We now use VASP 6.6.1 and r2SCAN+D3(BJ) to find out at what biaxial strain in the (100) plane the density of NbBr4 (C2/m) comes to 4.566 g/cm³, allowing a tolerance of 0.009 g/cm³. Each calculation has to use one of the settings listed here: 0, +1.5, +3 and +4.5 %.

Our first calculation is at 0 %. The result is 4.748 g/cm³.

With the value currently too high, we can use the fact that stretching a crystal usually lowers its density. This points us to +3 %, which gives 4.621 g/cm³.

Using a linear estimate based on the last two runs, the target should lie at about +4.3 %. We try +4.5 %, the nearest available setting, which gives 4.560 g/cm³.

This lies within the tolerance, so the search is finished after three runs.